Out of 11 crystals of three elements, the goal is one with a maximum zone-centre phonon frequency without LO shift of 147.7 cm⁻¹, within 20.0 cm⁻¹. Candidates are calculated one after another with MACE-MPA-0 in MACE.

For each candidate, the volume per atom is known from earlier work. The table lists them.

```
candidate          volume per atom (Å³)
LaBiO3 (P-3m1)                     16.2
FeCoNi (P2/m)                      11.4
Cd2AsCl (R-3m)                     25.0
YTiO3 (R-3c)                       11.8
NaAuTe (P6_3/mmc)                  28.0
AlMoN2 (Pmma)                       9.6
HfTa2C3 (I4/mmm)                   11.6
ZrTi4N5 (R-3m)                     10.1
GdB5C (P4mm)                        9.5
Mg3CdO4 (C2/m)                     10.7
LiMnS2 (R-3m)                      16.0
```

Among crystals of three elements, a larger volume per atom has mostly gone together with a lower maximum zone-centre phonon frequency without LO shift in earlier results, and we can use that to pick candidates.

1. First up is HfTa2C3, with a maximum zone-centre phonon frequency without LO shift of 640.3 cm⁻¹.
2. We are above the target, so I chose Cd2AsCl, which has a larger volume per atom (25.0 Å³). The calculation gives 143.8 cm⁻¹.

So this crystal is the one, found after two runs.